Using PET-OMat-S+D3(BJ) in UPET, I calculate the substitution energy of 14 nitrogen-doped crystals that contain sulfur one at a time until one gives 1.348 eV within 0.060 eV.

Earlier calculations provide the distance to the site's neighbours for each candidate, as follows.

| candidate | crystal structure | defect | mean distance to neighbours (Å) |
|---|---|---|---|
| SnSeS | P3m1 | N-doped, cell of 24 atoms | 2.1909 |
| In4TeSe2S | P3m1 | N-doped, cell of 32 atoms | 2.1703 |
| ZrHfTiS6 | P3m1 | N-doped, cell of 36 atoms | 2.0713 |
| TiSnS4 | P-3m1 | N-doped, −0.8% biaxial strain in the (0001) plane, cell of 24 atoms | 1.9489 |
| ZrSnS4 | P3m1 | N-doped, cell of 36 atoms | 2.1965 |
| Zn2SeS | P6_3mc | N-doped, cell of 32 atoms | 1.9796 |
| Mo2SeS3 | P3m1 | N-doped, cell of 24 atoms | 2.0202 |
| W4Se3S5 | P3m1 | N-doped, cell of 36 atoms | 2.0396 |
| WMoTeS3 | P3m1 | N-doped, cell of 24 atoms | 2.0537 |
| HgS | P3_221 | N-doped, cell of 24 atoms | 2.1116 |
| W2Mo2TeS7 | P3m1 | N-doped, cell of 36 atoms | 2.0352 |
| Al2SeS | P-6m2 | N-doped, cell of 32 atoms | 1.8726 |
| ZnCdSeS | Pmm2 | N-doped, cell of 32 atoms | 2.0660 |
| HfS2 | CdI2 type | N-doped, cell of 27 atoms | 2.0484 |

In earlier results for nitrogen-doped crystals that contain sulfur, the substitution energy mostly rises with the distance to the site's neighbours, so a larger distance to the site's neighbours points to a higher substitution energy. I picked candidates on that basis.

My first calculation is for N-doped SnSeS and gives 2.726 eV.

Too high, so next comes N-doped Mo2SeS3 with a smaller distance to the site's neighbours of 2.0202 Å, giving 1.984 eV.

A linear estimate gives a distance to the site's neighbours of about 1.8739 Å. The nearest remaining candidate is N-doped Al2SeS with 1.8726 Å, and its result is 1.350 eV.

So this crystal is the one I was looking for, found after three runs.